### Searching crystals of space group P4/mmm for a chosen Grüneisen parameter

Task: among 12 crystals of space group P4/mmm, find one whose Grüneisen parameter is 2.254, within 0.020. The Grüneisen parameter comes from PET-OMAD-S calculations in UPET 0.3.1, done one at a time. Known values of the formation energy, from earlier calculations, are listed for each candidate below.

```
candidate  formation energy (eV/atom)
CaPbTe2                        -1.006
K2PtCl4                        -1.374
ZrTiC2                         -0.834
Al2CuIr                        -0.569
AlCuRh2                        -0.516
VPt                            -0.584
Hf3TiN4                        -1.928
Cd3SnTe4                       -0.276
Na2BrCl                        -1.737
InPt5P                         -0.457
NbWSi4                         -0.509
Al3Ag                          -0.036
```

For crystals of space group P4/mmm, earlier results show that the Grüneisen parameter is mostly larger where the formation energy is higher. This helps in choosing which candidate to try.

The first calculation, for Hf3TiN4, gives 1.870. That is too low, so the next candidate has a higher formation energy: K2PtCl4, with -1.374 eV/atom. It gives 1.290. Contrary to the rule of thumb, K2PtCl4 takes the value away from the target. So the formation energy does not settle everything. The search proceeds. Since the value is too low, Cd3SnTe4 is chosen next for its higher formation energy, -0.276 eV/atom. It gives 1.990. Too low. The search moves to a higher formation energy and takes Al3Ag (-0.036 eV/atom). Its result is 2.264. This crystal is the one that was looked for, and the search ends after four runs.